The question was which of 11 crystals that contain germanium reaches a band gap of 2.1 eV within 0.1 eV, and we answered it by calculating one candidate at a time with HSE06@PBE in GPAW 26.7.0. Each structure was first relaxed with r2SCAN, and these calculations started from the result.

The table gives the known mean atomic mass of every candidate.

| candidate | mean atomic mass (u) |
|---|---|
| Si8GeSn3 (C2) | 54.5 |
| Mg4Si2GeSnN8 (P1) | 28.5 |
| SiGe2SnO8 (Pmmn) | 35.0 |
| SiGeO4 (P-3m1) | 27.5 |
| GeSnTe2 (Cm) | 111.6 |
| Mg2Ge2N3Cl3 (R3) | 34.2 |
| Ge2SeS (P4/nmm) | 64.1 |
| Si7Ge3 (Imm2) | 41.4 |
| Si3Ge5 (Pmm2) | 55.9 |
| Zr3GeO8 (Pmmm) | 39.5 |
| MgGeP2 (I-42d) | 39.7 |

For crystals that contain germanium, earlier results show a smaller band gap mostly where the mean atomic mass is higher, so this trend guides the search.

1. A first calculation for Si7Ge3 yields a band gap of 1.0 eV.
2. The result is under the target, so the next choice was SiGeO4, with its lower mean atomic mass of 27.5 u. It gives 5.9 eV.
3. A straight line through the last two results puts the target at a mean atomic mass of about 38.3 u. Of the remaining candidates, Zr3GeO8 (39.5 u) comes nearest, and it gives 3.1 eV.
4. A linear estimate from the last two results points to a mean atomic mass of about 43.8 u. Among those left, MgGeP2 (39.7 u) is closest, with a result of 2.1 eV.

The result falls within the tolerance, so this is the crystal the search was looking for.